At which biaxial strain in the (010) plane does the volume per atom of AgW3 (P2/m) reach 16.012 Å³, within 0.030 Å³? We answer this with AM05 calculations in SIESTA 5.4.2. Runs are only possible at the following settings: 0, +1, +2 and +3 %.

At 0 %, the starting point, the result is 15.915 Å³.

It is well established that stretching a crystal usually gives it more volume. With the current value too low, the sensible next choice is +1 %, and it yields 16.088 Å³. The target of 16.012 Å³ falls in the gap between two neighbouring settings, 0 % and +1 %. Since neither result is within the tolerance, there is no setting to report. The best available is +1 %, which gives 16.088 Å³, and a linear estimate between the two places the target at about +0.6 %.